At which share of I replaced by Cl does the lattice parameter a of PbI2 (single layer) reach 4.4042 Å, within 0.0100 Å? We answer this with PBEsol calculations in the unnamed plane-wave code. We can run calculations at 0, 16.7, 50, 83.3 and 100 %, and at no other settings.

We start at 83.3 %, which gives 4.3316 Å. The value is below the target. One run alone cannot tell us the direction, so we try 100 % next and obtain 4.2984 Å. A linear estimate through the two most recent results points to about 47 %. At 50 %, the nearest setting available, we get 4.4091 Å. With the result inside the tolerance around the target of 4.4042 Å, the search is complete.